To find the biaxial strain in the (0001) plane at which Ti2O (CdI2 type) attains a density of 4.90 g/cm³, within 0.01 g/cm³, we performed a series of GFN1-xTB calculations with tblite. Since runs are possible only at 0, +0.5, +1 and +1.5 %, the answer is restricted to these values.

The search started from 0 %, which gives a value of 4.93 g/cm³.

It is known that stretching a crystal usually lowers its density. As the current result was too high, this pointed to +1 % as the next setting, and the run there gave 4.87 g/cm³.

The straight line defined by the last two results crosses the target at approximately +0.50 %, so the next run was made at +0.5 %, the nearest available setting. It yields 4.90 g/cm³.

This is close enough to the target of 4.90 g/cm³ to fall within the tolerance, which ended the search.